YCd3 (Fm-3m): the pressure required for a given density

The pressure at which the density of YCd3 (Fm-3m) reaches 8.22 g/cm³, within 0.02 g/cm³, was determined by calculations with r2SCAN in VASP 6.6.1. Calculations are restricted to the settings 0, 1, 2, 3 and 4 GPa, and no others can be run.

A value of 7.81 g/cm³ was obtained from the first run, at 0 GPa.
It is known that pressure raises the density. With the current value too low, the search was therefore moved to 1 GPa, where 7.92 g/cm³ was found.
A straight line through the last two results gives about 3.7 GPa for the target. The nearest available setting is 4 GPa, which gave 8.23 g/cm³.
The tolerance is met by this value, so the search was concluded.